**Adjusting the thickness of a film with (0001) faces to reach a required surface energy of Tc (hcp)**

The aim is to find the thickness of a film with (0001) faces that brings the surface energy of Tc (hcp) to 2.116 J/m², with a tolerance of 0.006 J/m². Runs were done with PET-OMat-S in UPET. Runs can only be performed at the following settings: 4.4, 8.8, 13.2 and 17.6 Å.

A first calculation was made at 4.4 Å, giving 2.049 J/m². The first run was made at an extreme of the available settings, and its result was too low. Only settings on one side therefore remain, so 13.2 Å was tried next. This gave 2.148 J/m². The target is bracketed by 4.4 Å and 13.2 Å. At 8.8 Å, which lies between them, 2.120 J/m² is obtained. That lies within the tolerance, and no further runs were needed.

All runs described above are listed below in the order in which they were carried out.

```
thickness (Å)  surface energy (J/m²)
4.4                            2.049
13.2                           2.148
8.8                            2.120
```